Identifying a crystal with the required density among crystals that contain tantalum

This section describes a search among 12 crystals that contain tantalum for one whose density equals 9.193 g/cm³, within 0.400 g/cm³. Each candidate is calculated individually with WC in SIESTA.

The following table lists the candidates and their known mean atomic mass.

```
candidate            mean atomic mass (u)
Ta2AuPd (Pmmm)                        166
TaNb2 (cubic Laves)                   122
TaAlO4 (Cmmm)                          45
Ta2NbPC2 (Pm)                          85
ZrTaC2 (P4/mmm)                        74
TaNb3Ge2Se2 (C2)                       95
Ta2NbN3 (Ima2)                         83
TaSbS5 (I4mm)                          66
ZrTaSi2 (R-3m)                         82
Ta2C (Pbcn)                           125
TaNbO5 (I4mm)                          51
ScTaO4 (I-4m2)                         48
```

For crystals that contain tantalum, previous results indicate that the density is mostly higher where the mean atomic mass is higher. The next candidate is chosen on this basis.

1. The first calculation is carried out for ZrTaSi2 and yields a density of 7.641 g/cm³.
2. Since the result falls short of the target, the next candidate should have a higher mean atomic mass. TaNb3Ge2Se2, at 95 u, is selected and yields 8.990 g/cm³.

This crystal is therefore the one sought, and the search ends after two runs.